**Identifying a crystal with a prescribed effective electron mass among crystals that contain aluminium**

Which of 11 crystals that contain aluminium has an effective electron mass of 0.110 mₑ, within a tolerance of 0.010 mₑ? To answer this, the effective electron mass of individual candidates is calculated in turn with r2SCAN+D3(BJ) in VASP 6.6.1.

Values of the band gap, obtained in earlier calculations, are available for all candidates and are given below.

| candidate | band gap (eV) |
|---|---|
| AlIn7Te8 (Cm) | 0.711 |
| Al2B2PN3 (Fmm2) | 1.038 |
| AlGa2Tl3TeSe5 (Cm) | 0.651 |
| AlB7P8 (Fmm2) | 0.782 |
| AlIn7Se8 (Cm) | 1.036 |
| AlGaIn2Te4 (P3m1) | 0.843 |
| AlIn7S8 (Cm) | 1.494 |
| Al2Ge4O11 (P-1) | 2.891 |
| Al2SeS (Cm) | 1.786 |
| GaAlSb2 (Cm) | 0.761 |
| Al2SbAs (P-4m2) | 1.054 |

In selecting candidates, use is made of the observation, based on earlier results for crystals that contain aluminium, that a larger band gap is mostly associated with a larger effective electron mass. The calculation for AlB7P8, taken first, gives 0.305 mₑ. To lower the result, a candidate with a smaller band gap is selected, namely AlGa2Tl3TeSe5 (0.651 eV). It yields 0.108 mₑ. The result matches the target of 0.110 mₑ within the tolerance, so this crystal is identified as the one sought.